## Identification of a crystal with a given electron affinity among films that contain gallium

The aim was to identify, among 11 films that contain gallium, a crystal whose electron affinity equals 2.025 eV to within 0.030 eV. Calculations at the revPBE level were run with GPAW 26.7.0 for one candidate at a time. All structures had been relaxed previously, using PBEsol.

The table below gives the band gap of each candidate, as obtained in earlier calculations.

| candidate | crystal structure | film | band gap (eV) |
|---|---|---|---|
| AgGaS2(110) | I-42d | 10.0 Å | 1.787 |
| GaCuSO(11-20) | P3m1 | 3.5 Å | 1.605 |
| Li3Al2GaO6(100) | C2/m | 4.3 Å | 2.341 |
| Ga2InSbP2(11-20) | P3m1 | 4.1 Å | 1.717 |
| Ga2O3(0001) | R-3c | 4.5 Å | 2.502 |
| GaIn2AsP2(010) | Imm2 | 8.2 Å | 1.090 |
| AlGa3As2P2(010) | Cm | 9.8 Å | 0.896 |
| Ga2AsP(11-20) | P3m1 | 7.8 Å | 1.651 |
| GaP(110) | zinc blende | 3.8 Å | 1.950 |
| Al3Ga2AsP4(010) | Cm | 3.9 Å | 2.100 |
| AlGaS3(100) | C2/m | 22.7 Å | 0.946 |

The selection is guided by earlier results for films that contain gallium, in which a larger band gap mostly went with a smaller electron affinity.

For GaIn2AsP2(010), calculated first, the result was 3.837 eV. The value exceeds the target. Accordingly, Li3Al2GaO6(100), whose band gap is larger at 2.341 eV, was calculated next and yielded 2.035 eV. The target of 2.025 eV is thus met within the tolerance, and the search is concluded after two runs.